Finding the pressure that gives GaBAsN (P-6m2) a chosen density

For GaBAsN (P-6m2), we search for the pressure that brings the density to 4.28 g/cm³, allowing a deviation of 0.02 g/cm³. All runs use PBE+D3(BJ) in Quantum ESPRESSO. Only the following settings are available for runs: 0, 0.5, 1, 1.5 and 2 GPa.

The first run, at 2 GPa, gives 4.46 g/cm³.

Because pressure raises the density, a result that is too high points toward 1.5 GPa. Running at 1.5 GPa, we obtain 4.38 g/cm³.

From a straight line through the last two points we estimate 0.88 GPa. The closest setting available is 1 GPa, giving 4.29 g/cm³.

That is within the tolerance, and the search is complete.